Screening crystals of space group C2 for a target minimum direct gap

The search covers 12 crystals of space group C2. The target is a minimum direct gap of 0.998 eV with a tolerance of 0.100 eV, and each candidate is calculated singly with PBEsol in GPAW. The starting point is the formation energy of each candidate, taken from earlier calculations. The table lists them.

```
candidate,formation energy (eV/atom)
Cu6HS2Cl,-0.1325
Ge2Se3S,-0.2559
Si2GeSnO8,-2.1155
Si2CO6,-2.1503
MgZn4CdO6,-1.5694
CaMgZn2Sn2Se8,-0.7044
ZnGa4CdSe8,-0.5888
Ti2GeO6,-2.5262
Li2Ga2TeS3,-0.9045
ZnHg2Te3,-0.1723
Te8O,-0.0928
Si2SnCO8,-1.9373
```

In crystals of space group C2, the minimum direct gap and the formation energy have mostly varied in opposite directions in earlier results. The search relies on this tendency when choosing candidates.

The first candidate is CaMgZn2Sn2Se8. Its minimum direct gap comes out as 1.306 eV.

Since the result is too high, a candidate with a higher formation energy is chosen. ZnGa4CdSe8 has a formation energy of −0.5888 eV/atom and gives 1.063 eV.

This crystal is therefore the one sought, and the search ends.